Biaxial strain in the (100) plane required for a target density of states near the Fermi level in HfIrRu2O8 (Pmmm)

The aim is to find the biaxial strain in the (100) plane at which HfIrRu2O8 (Pmmm) has a density of states near the Fermi level of 0.632 states/eV per atom, to within 0.005 states/eV per atom. Calculations were performed with PBE using Quantum ESPRESSO. The search is restricted to the computed settings, namely 0, +1.5, +3 and +4.5 %.

Starting at 0 %, the value obtained is 0.566 states/eV per atom. A value that is too low at the outermost setting leaves only one direction open. This was the outcome of the first run, and the search continued with +1.5 %, which gave 0.598 states/eV per atom. A straight line through the last two runs reaches the target at about +3.1 %. The nearest available setting is +3 %, which gives 0.635 states/eV per atom. With this result the target of 0.632 states/eV per atom is met within the tolerance, and the search ends.